Which pressure gives HfGeSnC (R3m) a mean nearest-neighbour distance of 2.2913 Å? The tolerance is 0.0010 Å. Runs with PBEsol in GPAW settle this. Only the settings 0, 1, 2 and 3 GPa are available for runs.

Starting at 3 GPa gives a value of 2.2772 Å. The result up to now is too low. The relevant fact is that pressure usually brings the atoms closer together. This points toward 2 GPa. At 2 GPa the value is 2.2842 Å. The last two runs define a straight line. It meets the target at about 1.0 GPa. At 1 GPa, the nearest setting, the value is 2.2915 Å. This is close enough to the target. No further runs are needed.